We want to find the biaxial strain in its plane at which YInTe2Cl2 (single layer) has a mean nearest-neighbour distance of 2.710 Å, give or take 0.001 Å. To do so, we run calculations with PBE in Quantum ESPRESSO. It helps to keep in mind that the calculations cover just 0, +1.2, +2.4 and +4.8 %, and nothing beyond these settings.

A first calculation at 0 % yields 2.683 Å. It is known that stretching a crystal usually moves its atoms apart. Because the result obtained so far is too low, the next run uses +1.2 %, and it yields 2.688 Å.

That was a move in the right direction, though it fell short. Going further, to +2.4 %, gives 2.695 Å. If the result changed in a straight line, the target would lie at about +5.0 %. The run at +4.8 %, the nearest available setting, gives 2.710 Å. This is close enough to the target of 2.710 Å, so the search stops after four runs.